Using PBEsol in the unnamed plane-wave code, we calculate the maximum zone-centre phonon frequency without LO shift of 14 crystals of space group I-42m, one at a time, until we find one at 254.30 cm⁻¹ within 20.00 cm⁻¹. The following table gives the known mean atomic mass for every candidate.

| candidate | mean atomic mass (u) |
|---|---|
| Na3VO4 | 23.0 |
| CaRu4Sn6 | 105.1 |
| BaZr2PbO6 | 62.3 |
| BeAl2SiN4 | 18.4 |
| MgAg2SnSe4 | 84.3 |
| TiCdCu2S4 | 52.0 |
| Mg2GaCuSe4 | 62.2 |
| Mg2AlCuSe4 | 56.9 |
| Mg2AlAgSe4 | 62.4 |
| YScAl2O6 | 28.4 |
| AlAgHg2Te4 | 130.8 |
| Mg2GaAuS4 | 55.4 |
| Cu3AsS4 | 49.2 |
| AlCd2AuSe4 | 95.6 |

When choosing among crystals of space group I-42m, it helps that a higher mean atomic mass has mostly gone with a lower maximum zone-centre phonon frequency without LO shift in earlier results for such crystals. We let this guide the search. Starting with Na3VO4, we find a maximum zone-centre phonon frequency without LO shift of 822.17 cm⁻¹. Too high. The next candidate should have a higher mean atomic mass, so we pick CaRu4Sn6, with 105.1 u, and get 265.84 cm⁻¹. That makes this crystal the one we wanted, and the search is done.